# Searching crystals of the WC type for a given c-axis thermal expansion coefficient at 300 K

Which crystal, of 10 crystals of the WC type, reaches a c-axis thermal expansion coefficient at 300 K of 3.7 ×10⁻⁶/K, within 0.3 ×10⁻⁶/K? Candidates are calculated singly with PBEsol in VASP 6.6.1. Each candidate's formation energy is already known from earlier calculations, as listed below.

| candidate | formation energy (eV/atom) |
|---|---|
| RuMo | 0.068 |
| WP | −0.485 |
| TaC | −0.245 |
| VN | −1.406 |
| AlAg | −0.082 |
| LiIr | −0.195 |
| MoC | −0.225 |
| WSi | −0.139 |
| MoP | −0.757 |
| AlNi | −0.475 |

Among crystals of the WC type, a higher formation energy has mostly gone with a larger c-axis thermal expansion coefficient at 300 K in earlier results. The choice follows this trend. First: TaC. Result: 7.0 ×10⁻⁶/K. The result exceeds the target, so a crystal with a lower formation energy follows. WP, with −0.485 eV/atom, gives 5.1 ×10⁻⁶/K. Linear estimate: a formation energy of about −0.662 eV/atom. Nearest remaining candidate: MoP, at −0.757 eV/atom. Result: 5.0 ×10⁻⁶/K. Since the value is too high, VN is tried next for its lower formation energy of −1.406 eV/atom. It gives 3.6 ×10⁻⁶/K. The result lies within the tolerance, so this is the crystal being sought.